### Adjustment of the minimum direct gap of MgCdCl4 (C2/m) through the number of layers

The question addressed here is which number of layers yields a minimum direct gap of 4.347 eV for MgCdCl4 (C2/m), within 0.020 eV. It is answered by PBEsol+D3(BJ) calculations in SIESTA. The structures used here were obtained from a previous relaxation with PBE+D3(BJ). The set of settings for which runs are possible is limited to 1, 2, 3 and 5 layers.

The initial run is performed at 2 layers and gives 4.157 eV. With the value too low and the direction of change not yet known, a second setting, 3 layers, is tried. This gives 4.069 eV. The last change moved the result away from the target. The setting is therefore changed in the opposite direction, to 1 layer, which gives 4.342 eV. The target value, 4.347 eV, is thus reached within the tolerance, and the search was stopped.